A search among crystals of space group Pm-3m that contain tellurium for a given volume per atom

Using PBEsol in VASP, we calculate the volume per atom of 9 crystals of space group Pm-3m that contain tellurium one by one until one reaches 32.77 Å³ within 0.70 Å³.

The table lists the mean atomic mass of each candidate, which is already known.

```
candidate  mean atomic mass (u)
Li8Te3O                   37.86
Ba3PbTe4                 141.20
Cs3TeF                   109.07
Cd4Te3Se                 113.93
Mg4TeS3                   40.12
SrSn3Te4                 119.27
K3TeF                     52.78
Cu3SbTe4                 102.85
Ba4TeS3                   96.64
```

The search draws on earlier results for crystals of space group Pm-3m that contain tellurium, in which the volume per atom is mostly larger where the mean atomic mass is higher.

The search starts with Cd4Te3Se and yields 25.99 Å³.

Too low. The next candidate, Ba3PbTe4, has a higher mean atomic mass (141.20 u) and yields 39.97 Å³.

A linear estimate from the last two results suggests a mean atomic mass of about 127.16 u. Among those left, SrSn3Te4 is nearest, at 119.27 u. Its result is 32.53 Å³.

This crystal is the one the search looks for, so it ends here.